### Matching a desired elastic constant C11 among crystals of space group P4/mmm

Calculations with PBE in CP2K, one candidate at a time, are used to find which of 16 crystals of space group P4/mmm has an elastic constant C11 of 279.3 GPa, allowing 20.0 GPa. The table below gathers the mean nearest-neighbour distance of each candidate, taken from earlier calculations.

| candidate | mean nearest-neighbour distance (Å) |
|---|---|
| HfTiPb2O6 | 2.16 |
| Ge4Se3S | 2.78 |
| LiInSe | 2.69 |
| Ge2SeS | 2.78 |
| ZrTiPb2O6 | 2.16 |
| ScBN2 | 2.11 |
| GaInN2 | 2.27 |
| TaAl6W | 2.77 |
| Sr2NbSbO6 | 2.23 |
| NbAlC2 | 2.19 |
| ZrTaC2 | 2.28 |
| Li2InPb | 3.05 |
| Al4CuPt | 2.55 |
| HgPt | 2.92 |
| Y2GaAg | 3.12 |
| GaNi3Hg2 | 2.63 |

Among crystals of space group P4/mmm, the mean nearest-neighbour distance and the elastic constant C11 tend to move in opposite directions in earlier results, so a larger mean nearest-neighbour distance points to a lower elastic constant C11. This helps decide where to look. First in line is Y2GaAg, with a calculated elastic constant C11 of 96.7 GPa. Since the value is below the target, the search moves to a crystal with a smaller mean nearest-neighbour distance, namely LiInSe (2.69 Å), which gives 47.4 GPa. The result for LiInSe moved away from the target, against the rule of thumb, so the mean nearest-neighbour distance is evidently not all that counts. The search goes on. Since the value is below the target, the search moves to a crystal with a smaller mean nearest-neighbour distance, namely HfTiPb2O6 (2.16 Å), which gives 289.9 GPa. This is within the tolerance of the target value, so this crystal is the answer.